Among 16 crystals that contain bismuth, we look for an effective hole mass of 1.651 mₑ, to within 0.040 mₑ, running rev-vdW-DF2 in VASP for one candidate after another.

Listed below is the band gap for each candidate, taken from earlier calculations.

| candidate | structure | band gap (eV) |
|---|---|---|
| BiClO | P4/nmm | 2.60 |
| Bi5SbTe2S7 | Cm | 0.32 |
| Sc2BiSbTe6 | Pm | 0.48 |
| ScGe2BiTe5 | P3m1 | 0.61 |
| BiBr | C2/m | 0.48 |
| Ga2BiBr | R3m | 0.55 |
| Ge2Bi2Te5 | P-3m1 | 0.54 |
| GaGe2BiS5 | P3m1 | 0.38 |
| GeBiSbTe4 | P2_1/m | 0.36 |
| Bi3Sb3Te3Se4S2 | P1 | 0.48 |
| GeSnBi4Te8 | C2/m | 0.40 |
| GeBi2Sb2I2 | R-3m | 0.30 |
| GeBi3SbTe7 | P3m1 | 0.32 |
| BiSbTe2S | Cm | 0.53 |
| Bi2S2O | P4/nmm | 0.91 |
| Bi2SeO5 | Aem2 | 2.78 |

The choice is guided by earlier results for crystals that contain bismuth: where the band gap is larger, the effective hole mass is mostly larger too.

1. First up: Ge2Bi2Te5, with an effective hole mass of 0.088 mₑ.
2. Since the result falls short of the target, Bi2SeO5 follows, with a larger band gap of 2.78 eV, and yields 1.646 mₑ.

Bi2SeO5 meets the target of 1.651 mₑ with 1.646 mₑ, after two runs.